The goal was to find, among 8 crystals of space group P1 that contain selenium, a crystal with a formation energy of -0.3911 eV/atom, give or take 0.0200 eV/atom. Candidates were calculated one by one with HSE06 in the unnamed code.

The table below shows the volume per atom for every candidate, taken from earlier calculations.

```json
[
  {"candidate": "Zn2HgSe3", "volume per atom (Å³)": 22.7},
  {"candidate": "Ge3Se4O2", "volume per atom (Å³)": 23.5},
  {"candidate": "In4Cu4TeSe3S4", "volume per atom (Å³)": 23.8},
  {"candidate": "ZnCu2GeTe3Se", "volume per atom (Å³)": 26.1},
  {"candidate": "GaAg2BSeS3", "volume per atom (Å³)": 19.6},
  {"candidate": "AlGaCu2SeS3", "volume per atom (Å³)": 19.6},
  {"candidate": "In2Cu2TeSeS2", "volume per atom (Å³)": 24.5},
  {"candidate": "ScAlCu2SeS3", "volume per atom (Å³)": 20.7}
]
```

Previous calculations on crystals of space group P1 that contain selenium had shown a tendency for the formation energy to be higher when the volume per atom was larger. That tendency guided which candidate came next.

The search began with Ge3Se4O2, which gave -0.6201 eV/atom. The result fell short, so a crystal with a larger volume per atom came next. ZnCu2GeTe3Se, at 26.1 Å³, gave -0.3459 eV/atom. That was too high, so the next candidate had a smaller volume per atom: In2Cu2TeSeS2, with 24.5 Å³. It gave -0.5224 eV/atom. Here the trail went cold. The wanted crystal, going by the results and the rule that had shaped the search, needed a volume per atom between 24.5 Å³ and 26.1 Å³. Every candidate still waiting to be tried fell outside those bounds. Of all the crystals computed, ZnCu2GeTe3Se's value of -0.3459 eV/atom had been the closest.